Screening films with (010) faces that contain oxygen for a specified electron affinity

Which of 12 films with (010) faces that contain oxygen has an electron affinity of 3.5 eV, within 0.1 eV? The electron affinity is calculated with r2SCAN in VASP, one candidate at a time. Earlier calculations give the band gap for each candidate, as follows.

| candidate | crystal structure | film | band gap (eV) |
|---|---|---|---|
| ZrHfO4(010) | Pc | 10.1 Å | 3.92 |
| TiGeO4(010) | Cmmm | 6.5 Å | 2.21 |
| Al2SiGeO7(010) | Cm | 7.8 Å | 3.59 |
| KClO3(010) | P2_1/m | 16.8 Å | 5.74 |
| ZnWO4(010) | P2/c | 11.4 Å | 3.40 |
| SiO2(010) | Cc | 13.1 Å | 2.32 |
| Ta2O5(010) | Cmmm | 19.7 Å | 1.39 |
| Na2LiRh3O6(010) | C2/m | 9.4 Å | 0.17 |
| In2O3(010) | Pbcn | 11.0 Å | 0.73 |
| Nb2O5(010) | Pmmn | 6.5 Å | 2.31 |
| NbAlO4(010) | P2_12_12 | 9.9 Å | 2.77 |
| Zn2SnO4(010) | Pbam | 14.6 Å | 1.94 |

For films with (010) faces that contain oxygen, earlier results link a larger band gap to a smaller electron affinity in most cases. The choice follows this rule.

NbAlO4(010) is calculated first and gives 4.1 eV.

This is too high, so the next candidate has a larger band gap: ZnWO4(010), with 3.40 eV. It gives 4.1 eV.

Too high. Next is a crystal with a larger band gap: ZrHfO4(010), at 3.92 eV. It gives 3.4 eV.

That is close enough to the target, and this crystal is the one looked for.